# Candidate search by density across crystals of space group P-6m2

This memo reports a search among 14 crystals of space group P-6m2 for one with a density of 4.6 g/cm³, to within 0.3 g/cm³. Candidates are calculated one after another with PBE using VASP. For guidance, the table gives the already known mean atomic mass of every candidate.

```
candidate  mean atomic mass (u)
Hf2H5                     51.72
HfBeTe                   105.03
Zr2SeS2                   65.11
Zn3BH3                    30.00
YGaF                      59.21
MoSi7                     36.57
Li3ZrN2                   23.34
Hg2O                     139.06
AlRu7                     91.81
Be8H                       8.12
GaSnAs                    87.79
NaH2                       8.34
P3C2                      23.39
Al4B3Sb                   32.76
```

Guided by earlier results for crystals of space group P-6m2, where a higher mean atomic mass mostly came with a higher density, the search picks candidates accordingly.

First up is GaSnAs, at 6.1 g/cm³. Next, Zr2SeS2, picked for its lower mean atomic mass of 65.11 u because the last value was too high. It returns 4.6 g/cm³. This is the crystal the search was looking for, so it ends here.